Among 13 crystals of space group R-3m, we look for one with a c-axis phonon-limited resistivity at 300 K of 14.11 μΩ cm, within 2.00 μΩ cm. Each candidate is calculated in turn with PBEsol in the unnamed plane-wave code. Known from earlier work, the Fermi velocity of each candidate is shown below.

```
candidate,mean Fermi velocity (×10⁵ m/s)
GaInP2,7.16
Hf2C,3.92
NbAlC2,6.79
Ti2C,2.96
CaGe2,4.57
Zr2AlN,4.55
Zr2C,3.95
ZrHfN2,8.85
ZrNbSi2,3.84
V2AlC,2.51
Sc2SeS,4.24
ZrTaC2,7.27
LaZrN2,7.36
```

The choice of candidate follows a pattern seen earlier for crystals of space group R-3m. Where the Fermi velocity is higher, the c-axis phonon-limited resistivity at 300 K is mostly lower.

The first candidate is LaZrN2, with a c-axis phonon-limited resistivity at 300 K of 17.02 μΩ cm.

This is too high, so a crystal with a higher Fermi velocity is next: ZrHfN2, with 8.85 ×10⁵ m/s. It gives 14.18 μΩ cm.

With a value this close to the target of 14.11 μΩ cm, this crystal is the answer, found after two runs.